# The volume per atom of crystals of space group P-3m1 and the search for a target value

Search over 10 crystals of space group P-3m1 for a volume per atom of 28.19 Å³ within 0.60 Å³. Method: PBEsol in VASP, one candidate per run.

Candidates with their known mean atomic mass:

| candidate | mean atomic mass (u) |
|---|---|
| LaSc2TiO6 | 37.27 |
| TiNb2C3 | 44.95 |
| Li2ScInO4 | 29.71 |
| SnSiO4 | 35.13 |
| Sn3SeS2 | 83.20 |
| TiNb2CN2 | 45.62 |
| Nb2N3 | 45.57 |
| LiMg2Ag3 | 63.19 |
| Ge2SnTe2Se | 99.69 |
| ZnSn2Te3 | 114.27 |

Among crystals of space group P-3m1, a higher mean atomic mass has mostly gone with a larger volume per atom in earlier results, and the choice follows this.

First: Sn3SeS2, giving 24.55 Å³. The result is too low. Ge2SnTe2Se, with the higher mean atomic mass of 99.69 u, follows and gives 25.88 Å³. Too low, hence ZnSn2Te3, with mean atomic mass 114.27 u, which is higher. It gives 28.07 Å³. This crystal is therefore the answer, found after three runs.